Looking among crystals of space group P4mm that contain palladium for one with the wanted elastic constant C12

The question here is which of 13 crystals of space group P4mm that contain palladium has an elastic constant C12 of 109 GPa, within 3 GPa. The elastic constant C12 is calculated with PET-MAD-S 1.6 in UPET 0.3.1, one candidate at a time. We already have the formation energy of each candidate from earlier calculations. I have listed them here:

```
candidate    formation energy (eV/atom)
La2Pd3IrSi4                      −1.009
La2Ga4Pd3Ir                      −0.881
V3ZnCu3Pd                        −0.043
BaPd2SbP                         −0.825
BaPd2SeC                         −0.272
BaPd2GeP                         −0.778
V3InCu3Pd                         0.016
MgV3Cu3Pd                         0.076
Ag3Au2Pd3                        −0.073
BaPd2CS                          −0.326
BaPd2TeC                         −0.153
AlPd2Ir2As                       −0.386
YPd3Ge                           −0.792
```

What helps here is that, for crystals of space group P4mm that contain palladium, earlier results show a higher formation energy mostly going with a higher elastic constant C12. I picked candidates on that basis. I started with BaPd2TeC, which gave 40 GPa. Since the result is below the target, I moved to a higher formation energy and took MgV3Cu3Pd (0.076 eV/atom), which gave 112 GPa. That matches the target of 109 GPa within the tolerance, so this is the crystal I was looking for. It took two runs to find it.